# Finding the biaxial strain in its plane at which Ga3Se2S (single layer) reaches the wanted ionisation energy

We look for the biaxial strain in its plane at which Ga3Se2S (single layer) has an ionisation energy of 5.903 eV, within 0.009 eV. All runs use AM05 in SIESTA. All calculations use structures relaxed with PBE. The available settings are limited to -1.5, 0, +1.5 and +3 %.

The first run, at +1.5 %, gives 5.785 eV.

The value is too low. With one run the direction is unknown, so we try −1.5 %, which gives 5.907 eV.

This is within tolerance of the target, so the search ends.

An interpolation between the runs gives about −1.40 % for exactly 5.903 eV.